### A search among crystals that contain lead for a given formation energy

Among 11 crystals that contain lead, a crystal is sought whose formation energy is −1.893 eV/atom, to within 0.100 eV/atom. For this purpose the formation energy is calculated candidate by candidate with PBE using Quantum ESPRESSO 7.5. The volume per atom of each candidate is known from earlier calculations and is listed in the table below.

| candidate | structure | volume per atom (Å³) |
|---|---|---|
| Cs2BaPbI6 | P4/mmm | 57.27 |
| Si9Pb | I-4 | 21.97 |
| Sr2TiPbO6 | P4mm | 15.09 |
| ScPb2BiO6 | Amm2 | 15.18 |
| Mn2Al2GaPb | P4mm | 16.99 |
| SrPbCl4 | R-3m | 29.11 |
| CaPbS2 | P4/mmm | 25.30 |
| ZrTiPb2O6 | I4mm | 14.03 |
| SrPb | Cmcm | 37.32 |
| SrHfTiPbO6 | I-4 | 13.21 |
| CaTi2PbO6 | P4mm | 13.35 |

The choice is guided by a trend seen in earlier results for crystals that contain lead: among them, a larger volume per atom mostly goes with a higher formation energy.

The search begins with SrHfTiPbO6, and its formation energy is found to be −2.835 eV/atom.

To raise the result, a crystal with a larger volume per atom is required, and SrPbCl4, with 29.11 Å³, is selected. It gives −1.884 eV/atom.

Since this value lies within the tolerance, the crystal is identified as the one that was sought, two runs having been made in all.